**Adjusting pressure to set the band gap of YSb (zinc blende)**

The aim is to find the pressure at which the band gap of YSb (zinc blende) equals 1.09 eV to within 0.04 eV. Calculations were performed with r2SCAN in the unnamed plane-wave code. The computed settings are restricted to -2, -1, 0, 0.9, 2.1, 4.5, 9, 15, 22.5 and 30 GPa.

The initial calculation at 0 GPa yields 1.75 eV. Since the result exceeds the target and one run does not indicate the direction, a second calculation was made at 9 GPa. It yields 1.54 eV. A linear estimate based on the last two runs gives about 28.29 GPa. Of the available settings, 30 GPa is closest. It yields 1.08 eV. This is within the tolerance, and the search ends after three runs.